Searching crystals that contain boron for a wanted minimum direct gap

The target was a minimum direct gap of 0.77 eV, within 0.10 eV. The candidates were 8 crystals that contain boron. I calculated one at a time, with PBE+D3(BJ) in VASP 6.6.1. From earlier calculations, the candidates have the following volumes per atom.

| candidate | structure | volume per atom (Å³) |
|---|---|---|
| Al2B4PN5 | Amm2 | 12.64 |
| KBH8O7 | P-1 | 9.42 |
| Al2B4SbN5 | Amm2 | 13.20 |
| InB6N7 | Fmm2 | 9.89 |
| InB5N6 | R32 | 10.07 |
| Al2B4AsN5 | Amm2 | 12.81 |
| AlB7N8 | Fmm2 | 9.43 |
| BP | P-6m2 | 15.41 |

The choice follows a trend seen for crystals that contain boron: where the volume per atom is larger, the minimum direct gap is mostly smaller. First up was InB5N6. The result was 3.17 eV. The value was too high, so the next candidate needed a larger volume per atom. Al2B4SbN5 has 13.20 Å³. Its result was 0.62 eV. From the last two results, a linear estimate suggests a volume per atom of about 13.02 Å³. So I ran Al2B4AsN5, whose volume per atom of 12.81 Å³ is closest. That gave 0.83 eV. This one fits, so I stopped here.